# Fermi velocity of VC (rock salt) as a function of pressure

For VC (rock salt), the aim is a Fermi velocity of 4.733 ×10⁵ m/s within 0.010 ×10⁵ m/s, reached by varying the pressure. The runs use PBE in CP2K. Runs can be carried out at 0, 3, 6 and 12 GPa, and at no other setting.

Starting at 0 GPa, the calculation returns 4.665 ×10⁵ m/s. The value from the first run, made at the end of the available range, is too low. The search accordingly moves to the settings that remain on one side, beginning with 3 GPa, which gives 4.716 ×10⁵ m/s. Continuing in the same direction, the next run at 6 GPa gives 4.765 ×10⁵ m/s. Between the neighbouring settings 3 GPa and 6 GPa the result passes the target of 4.733 ×10⁵ m/s, yet neither value is within the tolerance. The best available approximation is 3 GPa, which gives 4.716 ×10⁵ m/s. Linear interpolation places the target at roughly 4.0 GPa.